The electron affinity of InSiTe3 (single layer) is to be brought to 4.452 eV, within 0.020 eV, by adjusting the biaxial strain in its plane. All runs use PBEsol in GPAW. Calculations are available only at the following settings: -3, -1.5, 0, +1.5 and +3 %.

The first run, at 0 %, gives 4.356 eV. Since the value is too low and the direction is not yet known, +3 % is tried next. The result is 4.552 eV. From the last two runs, a linear estimate puts the target at approximately +1.5 %. The nearest setting that can be used is +1.5 %, which gives 4.454 eV. The search is complete after three runs: +1.5 % gives 4.454 eV, meeting the target.

The runs described above are collected in the table that follows, ordered as they were performed.

```json
[
  {"strain (%)": 0, "electron affinity (eV)": 4.356},
  {"strain (%)": 3, "electron affinity (eV)": 4.552},
  {"strain (%)": 1.5, "electron affinity (eV)": 4.454}
]
```